The aim is a band gap of 1.13 eV for Al2GaInN4 (P4/mmm), within 0.01 eV, by changing the pressure. Each setting was calculated with PBE+D3, using CP2K. The structures were not relaxed with the same method. That step had been done with PBEsol beforehand. Since the calculations can only be done at 0, 2, 4 and 8 GPa, the question really comes down to which of these settings gets closest.

The first run, at 2 GPa, gives 1.18 eV. The value is too high, but a single run cannot show which way the setting should change. A second run at 8 GPa gives 1.32 eV. From the last two runs, a linear estimate gives about -0.1 GPa. Taking the nearest available setting, 0 GPa, the result is 1.13 eV. This is close enough to the target of 1.13 eV, and the search ends after three runs.

The table below collects all of these runs, in the sequence in which they were carried out.

| pressure (GPa) | band gap (eV) |
|---|---|
| 2 | 1.18 |
| 8 | 1.32 |
| 0 | 1.13 |